This section determines the strain along [110] under uniaxial stress at which Zr3HfO8 (P-4m2) attains a volume per atom of 10.959 Å³, within 0.009 Å³, using PBEsol calculations carried out in SIESTA. Calculations are available at -3, -2, -1 and 0 % and at no other settings.

The search opens with a run at -3 %, which gives 10.903 Å³.
With the current result too low, the next step follows from the fact that stretching a crystal usually gives it more volume. That step is -1 %, and its value is 11.017 Å³.
A linear estimate from the last two results puts the target near -2.0 %. The closest setting that can be used is -2 %, where the result is 10.960 Å³.
Since this falls within the tolerance, the search is complete.